To find which of 10 crystals that contain tin reaches a mean nearest-neighbour distance of 2.80 Å to within 0.03 Å, candidates were calculated in turn using MACE-MPA-0 as implemented in MACE. The mean atomic mass of each candidate is already known and is listed in the following table.

```
candidate   structure  mean atomic mass (u)
SnS2            Fd-3m                  60.9
HfSiSnO6           P2                  46.8
Ti2Sn3O10     P-42_1m                  40.8
BaHfTiSnO6      F-43m                  57.8
Sn2SbCl          R-3m                  98.7
Si3Sn           P-4m2                  50.7
Si8GeSn3           Cm                  54.5
Pd2PtSn4         R-3m                 126.1
Ba2TaSnO6        R-3m                  67.0
CuAgAu4Sn6       P3m1                 139.3
```

Among crystals that contain tin, a higher mean atomic mass has in earlier results mostly gone with a larger mean nearest-neighbour distance, which served as a guide in choosing the next candidate.

1. The first candidate is Pd2PtSn4, whose mean nearest-neighbour distance comes out as 2.75 Å.
2. As the value is below the target, CuAgAu4Sn6 is chosen next for its higher mean atomic mass of 139.3 u, and it gives 2.80 Å.

This crystal is therefore the one that was sought, and the search ended there.